**Finding the strain along [001] under uniaxial stress that gives MgScNO (P4/mmm) a wanted volume per atom**

Question: at what strain along [001] under uniaxial stress is the volume per atom of MgScNO (P4/mmm) equal to 10.54 Å³, within 0.01 Å³? Method: r2SCAN calculations with VASP 6.6.1. Only the settings -2.4, -1.2, 0, +1.2 and +2.4 % are available for runs.

Start with 0 %: the result is 10.60 Å³.
The current value is too high. Since stretching a crystal usually gives it more volume, we choose -1.2 %, and the result is 10.54 Å³.
That is close enough to the target of 10.54 Å³, and we are done after two runs.